Which of 13 crystals that contain selenium reaches a volume per atom of 24.021 Å³, within 0.400 Å³? We answer this with PBE+D3 in VASP, calculating one candidate at a time.

The following table gives the known mean atomic mass for all candidates.

| candidate | structure | mean atomic mass (u) |
|---|---|---|
| Ga2In2TeSe3 | P3m1 | 91.70 |
| In4Se3S | P3m1 | 91.03 |
| ZnSe | NiAs type | 72.18 |
| ZnSe | zinc blende | 72.18 |
| Sb2TeSe2 | R3m | 105.81 |
| InSe | R3m | 96.90 |
| Ga4Te3Se | P3m1 | 92.58 |
| SnSe2 | Ibam | 92.22 |
| LiAsSe2 | C2/m | 59.95 |
| Ga4TeSe2S | P3m1 | 74.56 |
| Sn2SeS3 | Cm | 68.76 |
| MgHgTeSe | Pmm2 | 107.87 |
| Cd4Te2SeS | Pmm2 | 101.98 |

The search draws on a trend from earlier results: crystals that contain selenium with a higher mean atomic mass mostly have a larger volume per atom.

The search begins with Ga4TeSe2S, which gives 25.621 Å³. Too high, so we choose Sn2SeS3, whose mean atomic mass is lower at 68.76 u. Its result is 24.206 Å³. This crystal meets the target, and the search ends.